The question here is at which share of Co replaced by Cu the density of In2CoAu (Cmmm) reaches 9.835 g/cm³, within 0.020 g/cm³. We answer it with SevenNet-0 calculations in SevenNet 0.13.0. The available settings are 0, 33.3, 66.7 and 100 %, and no others can be run.

The first result, at 33.3 %, is 9.746 g/cm³. That falls short of the target. To see which way to go we need a second run, at 0 %, and it gives 9.823 g/cm³. This is close enough to the target of 9.835 g/cm³, which ends the search after two runs.